This section looks for a crystal among 12 crystals of space group R-3m that contain oxygen whose maximum zone-centre phonon frequency without LO shift is 748 cm⁻¹, within 10 cm⁻¹. Candidates are calculated one after another with HSE06 in the unnamed plane-wave code.

Listed below is the volume per atom of the candidates, as found in earlier calculations.

```
candidate  volume per atom (Å³)
InAgO2                   14.806
NiAuO2                   11.541
PdRuO2                   11.284
CoNiO2                    9.434
NiPdO2                   10.526
NiCuO2                   10.590
LuSiO                    16.352
CoPdO2                   10.153
ScSiO                    14.595
MnPdO2                   11.706
NiAgO2                   11.491
GaCuO2                   10.982
```

Earlier results for crystals of space group R-3m that contain oxygen show that those with a larger volume per atom mostly have a lower maximum zone-centre phonon frequency without LO shift. This guides the choice of candidates.

A first calculation for NiAgO2 yields a maximum zone-centre phonon frequency without LO shift of 595 cm⁻¹.

Since the value is below the target, a candidate with a smaller volume per atom is chosen: CoPdO2, at 10.153 Å³. Its result is 754 cm⁻¹.

That makes it the crystal sought, and the search stops after two runs.